Among 12 crystals of space group R-3, one with a maximum zone-centre phonon frequency without LO shift of 363.13 cm⁻¹ is sought. The tolerance is 30.00 cm⁻¹. Candidates are calculated one after the other with PBEsol in VASP.

Earlier calculations supply the volume per atom. The table gives it for every candidate.

```
candidate  volume per atom (Å³)
Ba2BiSbO6                  15.7
AlGaO3                      9.1
Li2NbBiO6                  11.2
CdSnO3                     13.1
BaTiB2O6                   12.0
LiNbCl6                    23.2
LiTaF6                     14.7
CdSnF6                     15.3
LiAlC2O6                    8.7
Ca3WO6                     13.8
MgPdF6                     12.1
LaZn2SbO6                  13.5
```

Earlier results for crystals of space group R-3 show a trend. Those with a larger volume per atom mostly have a lower maximum zone-centre phonon frequency without LO shift. This guides the choice. The rule applies only to crystals of space group R-3.

A first calculation for LiTaF6 gives 701.66 cm⁻¹. This lies above the target. The search moves to a larger volume per atom. The candidate is Ba2BiSbO6 (15.7 Å³), and it gives 664.89 cm⁻¹. The result is too high. Next comes LiNbCl6, with a larger volume per atom of 23.2 Å³. Its value is 362.09 cm⁻¹. That is the crystal looked for. No further candidates are needed.